We searched 8 crystals that contain antimony for one with a density of 5.5 g/cm³, within 0.1 g/cm³, computing the density of each candidate in turn with PBEsol in VASP.

The mean atomic mass, already known for every candidate, is listed below.

```json
[
  {"candidate": "AlB2SbAs2 (P3m1)", "mean atomic mass (u)": 53.37},
  {"candidate": "Al2B4Sb2As3P (Cm)", "mean atomic mass (u)": 49.71},
  {"candidate": "In4SbP3 (I-42m)", "mean atomic mass (u)": 84.25},
  {"candidate": "Cu4SiGeSb4 (Amm2)", "mean atomic mass (u)": 84.19},
  {"candidate": "Pd2Sb2PBr (P2_1)", "mean atomic mass (u)": 94.54},
  {"candidate": "SbTe (rock salt)", "mean atomic mass (u)": 124.68},
  {"candidate": "Sc3SbO6 (R3)", "mean atomic mass (u)": 35.26},
  {"candidate": "Rb2AgSbO4 (P2_1/m)", "mean atomic mass (u)": 58.07}
]
```

The choice is guided by earlier results for crystals that contain antimony, in which a higher mean atomic mass mostly came with a higher density.

The first candidate is Al2B4Sb2As3P, whose density comes out as 4.6 g/cm³. The value is below the target, and the next candidate therefore has a higher mean atomic mass. For Rb2AgSbO4, with 58.07 u, the result is 4.7 g/cm³. Too low, so a higher mean atomic mass was needed next. Cu4SiGeSb4, with a mean atomic mass of 84.19 u, yields 7.1 g/cm³. Taken together, the results so far and the rule guiding the search place the wanted crystal at a mean atomic mass between 58.07 u and 84.19 u, but none of the remaining untried candidates falls in that range. The closest result was that of Rb2AgSbO4, at 4.7 g/cm³, so the search ends here after three runs without a match.